**Finding a crystal with a wanted Debye temperature among crystals that contain zinc**

Which of 10 crystals that contain zinc has a Debye temperature of 388.5 K, within 6.0 K? We calculate the Debye temperature for one candidate at a time with PBEsol in the unnamed code. The table gives the known mean atomic mass of each candidate.

| candidate | structure | mean atomic mass (u) |
|---|---|---|
| Zn4SiGeO8 | I-4 | 35.0 |
| Zn2Ge2Sb3P | C2 | 84.0 |
| Mg4Zn2Te3S3 | Cm | 58.9 |
| Zn4TeSe3 | P3m1 | 78.3 |
| Zn2SiGeSb4 | I-4 | 89.8 |
| Zn5Cd2S7 | R3m | 55.4 |
| MgZnGe2As4 | I-4 | 66.8 |
| ZnAg2SnS4 | I-42m | 66.0 |
| CsZnF3 | cubic perovskite | 51.1 |
| Zn2SeO | P-4m2 | 56.4 |

In crystals that contain zinc, a higher mean atomic mass tends to come with a lower Debye temperature. Earlier results show this, and it steers the next pick. The first calculation, for Mg4Zn2Te3S3, gives a Debye temperature of 239.1 K. The value is too low. Next comes Zn4SiGeO8, whose mean atomic mass is lower, at 35.0 u. It gives 423.7 K. Since the value is too high, the next candidate has a higher mean atomic mass. That is CsZnF3, with 51.1 u. Its result is 337.9 K. The search ends without a match. By the results so far and the search rule, the wanted crystal should have a mean atomic mass between 35.0 u and 51.1 u. No untried candidate lies in that range. The closest result was Zn4SiGeO8's, at 423.7 K.